Screening crystals that contain carbon for a target band gap

The aim is to find, among 13 crystals that contain carbon, a crystal whose band gap is within 0.100 eV of 1.207 eV. Each candidate is calculated in turn with PBE+D3(BJ) in SIESTA 5.4.2. Values of mean nearest-neighbour distance for all candidates, taken from earlier calculations, are as follows.

```
candidate,structure,mean nearest-neighbour distance (Å)
SiC,zinc blende,1.89
ZnCdC2O6,R-3,1.49
Ge3Sn8C3,Cm,2.33
Si3PbC4,Pmm2,1.94
Si8Ge3C3,Cm,2.09
HgH4C4N2Cl2,C2/m,1.50
Na2CO3,P6_3/mmc,1.69
SiSnC2,P3m1,1.98
GeSiC2,P3m1,1.92
Al4C3,R-3m,1.97
Si2CN4,Aea2,1.51
Ga2CS,P3m1,2.08
LiC,Immm,1.73
```

Since earlier results for crystals that contain carbon show that a larger mean nearest-neighbour distance mostly goes with a smaller band gap, the choice follows this trend.

For the first candidate, GeSiC2, the band gap is 1.628 eV.

Since the result is too high, we turn to a larger mean nearest-neighbour distance and take SiSnC2 (1.98 Å). It gives 0.971 eV.

The straight line through the last two results reaches the target near a mean nearest-neighbour distance of 1.96 Å. The nearest candidate left is Al4C3 (1.97 Å), with 1.271 eV.

This is the crystal sought, and the search ends.